### The density of AlGaIn2O6 (P-6m2) as a function of pressure

The aim here is to find the pressure that gives AlGaIn2O6 (P-6m2) a density of 5.96 g/cm³, within 0.01 g/cm³. I ran the calculations with RPBE in GPAW. Runs can be done at 0, 3, 6 and 9 GPa and at no other setting.

My first run was at 0 GPa. It gave 5.85 g/cm³.

The current value is too low. Pressure raises the density, so I chose 6 GPa as the next setting. It gave 6.05 g/cm³.

A linear estimate from the last two runs points to about 3.3 GPa. I used 3 GPa, the closest available setting, and it gave 5.96 g/cm³.

Since this lies within the tolerance, no further runs were needed. The search took three runs in total.